Which of 9 crystals that contain tin has a longitudinal speed of sound of 5.54 km/s? A deviation of up to 0.10 km/s is accepted. The longitudinal speed of sound is computed with PET-MAD-S 1.6 in UPET 0.3.1, for one crystal after another.

For each candidate, the volume per atom is already known from earlier calculations. The table shows these values.

| candidate | volume per atom (Å³) |
|---|---|
| GeSn6C5 (R3) | 17.8 |
| Au3Sn (Imm2) | 19.4 |
| SiGeSn2 (R3m) | 28.2 |
| Si3Ge5Sn4 (Cm) | 26.0 |
| Ge2SnN4 (R3m) | 11.0 |
| ZnSn3Te4 (Pm-3m) | 30.3 |
| CsSnI2Cl (Pmmm) | 42.3 |
| Ca3SnSe4 (Pm-3m) | 26.5 |
| CdSnSeS (P4/mmm) | 23.7 |

Among crystals that contain tin, a larger volume per atom mostly goes with a lower longitudinal speed of sound. The search uses this to choose the next candidate.

The first calculation is for Ge2SnN4. The longitudinal speed of sound is 7.46 km/s.

The value is too high. CdSnSeS is calculated next, because its volume per atom of 23.7 Å³ is larger. The result is 4.01 km/s.

A linear estimate from the last two results points to a volume per atom of about 18.1 Å³. The closest remaining candidate is GeSn6C5, with 17.8 Å³. Its result is 5.47 km/s.

This is the crystal the search was looking for. It was found after three runs.